Finding a crystal with a given shear modulus among crystals that contain cadmium

Which of 12 crystals that contain cadmium has a shear modulus of 5.0 GPa, within 0.8 GPa? To answer this, the shear modulus of one candidate after another is calculated with PET-OMat-S in UPET.

Previous calculations supply the mean nearest-neighbour distance of all candidates, as shown in the table below.

| candidate | structure | mean nearest-neighbour distance (Å) |
|---|---|---|
| Mg2ZnCd4HgTe8 | Imm2 | 2.79 |
| Mg3Zn2Cd5Se4S6 | P1 | 2.49 |
| Ti4AlCdC2 | P-6m2 | 2.33 |
| ZnCdSe2 | Pmc2_1 | 2.54 |
| Cd8Te3Se4S | R3m | 2.69 |
| CdPb4Te4S | R3m | 3.14 |
| Cd7Pb | P4/mmm | 3.19 |
| CdCu2SiS4 | Aem2 | 2.24 |
| ZnCd3SeS3 | Imm2 | 2.47 |
| CdAg2SnSe4 | Ama2 | 2.61 |
| ZnCdHg2Te4 | I-42m | 2.76 |
| CdCuSb | half-Heusler | 2.76 |

Previous work on crystals that contain cadmium indicates that a larger mean nearest-neighbour distance usually accompanies a lower shear modulus. This relation helps decide which candidate to try next.

We begin with ZnCdSe2, for which the calculation gives 19.5 GPa. The value is above the target. The next candidate therefore has a larger mean nearest-neighbour distance: ZnCdHg2Te4, at 2.76 Å, gives 15.2 GPa. Since the last result is too high, Mg2ZnCd4HgTe8 is chosen next for its larger mean nearest-neighbour distance of 2.79 Å. The calculation gives 13.1 GPa. The result lies above the target, so the next choice is CdPb4Te4S, with a larger mean nearest-neighbour distance of 3.14 Å. This gives 5.4 GPa. This is the crystal the search was looking for, so no further candidates need to be checked.